The aim was to find the biaxial strain in the (0001) plane for which the volume per atom of CdGeO3 (R-3c) equals 10.90 Å³ within 0.03 Å³. All runs used MACE-MPA-0 in MACE 0.3.16. Calculations are available only at the following settings: -2, -1, 0, +1 and +2 %.

The first run, at 0 %, gives 10.76 Å³. Because stretching a crystal usually gives it more volume, a value that is too low indicates on which side the target lies. The next run was therefore made at +2 % and yielded 11.06 Å³. A linear estimate from the last two results places the target near +0.9 %. At the closest available setting, +1 %, we obtain 10.91 Å³. With the target of 10.90 Å³ reproduced within the tolerance, the search is complete.

All of the calculations discussed in this section are listed below in the order of execution.

| strain (%) | volume per atom (Å³) |
|---|---|
| 0 | 10.76 |
| 2 | 11.06 |
| 1 | 10.91 |